Using r2SCAN in GPAW 26.7.0, we calculate the minimum direct gap of 15 crystals that contain lithium one at a time until one reaches 4.432 eV, within 0.100 eV. Before these calculations, the crystal structures had been relaxed with LDA.

The table below lists the mean atomic mass of each candidate, which is already known.

```json
[
  {"candidate": "Li2MnO3", "structure": "C2/m", "mean atomic mass (u)": 19.5},
  {"candidate": "Li8SiO6", "structure": "P6_3cm", "mean atomic mass (u)": 12.0},
  {"candidate": "LiLa4CuO8", "structure": "Cmmm", "mean atomic mass (u)": 53.9},
  {"candidate": "Li8SnO6", "structure": "P6_3cm", "mean atomic mass (u)": 18.0},
  {"candidate": "BaLiTeF", "structure": "P4/nmm", "mean atomic mass (u)": 72.7},
  {"candidate": "Li8TiO6", "structure": "P6_3cm", "mean atomic mass (u)": 13.3},
  {"candidate": "LiLa4AgO8", "structure": "Cmmm", "mean atomic mass (u)": 57.0},
  {"candidate": "Li5AgCl6", "structure": "C2/m", "mean atomic mass (u)": 29.6},
  {"candidate": "Li2TaSbO6", "structure": "R3", "mean atomic mass (u)": 41.3},
  {"candidate": "LiAgCl2", "structure": "I4_1/amd", "mean atomic mass (u)": 46.4},
  {"candidate": "LiBSe2", "structure": "P3m1", "mean atomic mass (u)": 43.9},
  {"candidate": "LiAgF2", "structure": "I4_1/amd", "mean atomic mass (u)": 38.2},
  {"candidate": "Li8GeO6", "structure": "P6_3cm", "mean atomic mass (u)": 14.9},
  {"candidate": "Li5AuCl6", "structure": "C2/m", "mean atomic mass (u)": 37.0},
  {"candidate": "Li2TaNbO6", "structure": "R3", "mean atomic mass (u)": 38.4}
]
```

Within crystals that contain lithium, earlier results link a higher mean atomic mass to a smaller minimum direct gap in most cases, which offers a guide for the search.

Starting with Li5AuCl6, we obtain a minimum direct gap of 3.586 eV.

That falls short of the target, which points to a lower mean atomic mass. The next candidate is Li5AgCl6 (29.6 u), and it yields 4.436 eV.

That crystal meets the target within the tolerance, so the search concludes here, having taken two runs.